I looked for the biaxial strain in the (001) plane at which AlGa2In2Sb5 (Imm2) has a volume per atom of 32.1 Å³, allowing 0.1 Å³ either way, and used PBE in GPAW for every run. The settings are limited to -3, -1.5, 0, +1.5 and +3 %, so any run has to use one of them.

The search began at 0 %, with a result of 32.3 Å³.

At this point the result was too high. It is known that stretching a crystal usually gives it more volume, and that told me which side to search on. The next setting was −1.5 %, with a result of 31.8 Å³. This search ended without a match. −1.5 % and 0 % are next to each other among the available settings, and their results enclose 32.1 Å³, yet both fall outside the tolerance. I record 0 % as the closest, with 32.3 Å³. Interpolating linearly between them puts the target at about −0.6 %.